There are 12 crystals that contain sulfur to choose from. We want a longitudinal speed of sound of 4.416 km/s, with a tolerance of 0.090 km/s. CP2K 2026.2 computes one candidate at a time with LDA. Earlier calculations give the mean nearest-neighbour distance of each candidate. The table lists these values.

```
candidate  structure  mean nearest-neighbour distance (Å)
Ge3Te2S       I4/mmm                                2.739
NiS        rock salt                                2.301
SnPb2Te2S      P-3m1                                3.024
ZnHgSeS          R3m                                2.383
SnPb3S4         Cmmm                                2.874
Hg4TeS3        I-42m                                2.558
Cd4Te2SeS         Pm                                2.611
AlGa2InS6         R3                                2.385
Sb4Te4SeS       P2/m                                2.938
InCuSeS           Cc                                2.341
Pb4TeSe2S       Pmmm                                2.970
Na3AsS4        I-43m                                2.421
```

The choice rests on earlier results for crystals that contain sulfur. There, a larger mean nearest-neighbour distance mostly comes with a lower longitudinal speed of sound.

First candidate: NiS, with a longitudinal speed of sound of 6.319 km/s.

This is too high. So a crystal with a larger mean nearest-neighbour distance comes next. That is Ge3Te2S, with a mean nearest-neighbour distance of 2.739 Å. It gives 4.473 km/s.

This crystal fits. The search is complete after two runs.